## Finding the biaxial strain in the (0001) plane that gives VReTe2S2 (P-6m2) the wanted density

For VReTe2S2 (P-6m2), we search for the biaxial strain in the (0001) plane that gives a density of 7.85 g/cm³, with a tolerance of 0.02 g/cm³. The calculations use PBE+D3(BJ) in VASP 6.6.1. The settings we are able to run are 0, +1, +2 and +3 %, and no others.

The first setting is 0 %, which gives 8.20 g/cm³. It helps to remember that stretching a crystal usually lowers its density. Our value is too high, so +1 % is the next setting on the right side, and it gives 8.07 g/cm³. Drawing a straight line through the last two results, the target lies near +2.7 %. The nearest available setting, +3 %, gives 7.86 g/cm³. This value is close enough to the target, and we stop after three runs.